Which biaxial strain in the (0001) plane gives GaAs (wurtzite) the wanted strain normal to the plane

Question: for which biaxial strain in the (0001) plane is the strain normal to the plane of GaAs (wurtzite) equal to -0.599 %, within 0.100 %? I settle it with calculations at the MS2 level in GPAW 26.7.0. I can only carry out calculations at -3, -1.5, +1.5 and +3 % and at no other setting.

My first calculation is at +3 %, and the result is -1.128 %. So far the value is too low. From physics, a crystal that is stretched in a plane usually gets thinner across it. I therefore continue with -1.5 %, and the result is 0.643 %. I draw a straight line through the last two results. It meets the target near +1.7 %, so I run at +1.5 %, the closest setting, and get -0.585 %. This satisfies the tolerance, so no further run is needed.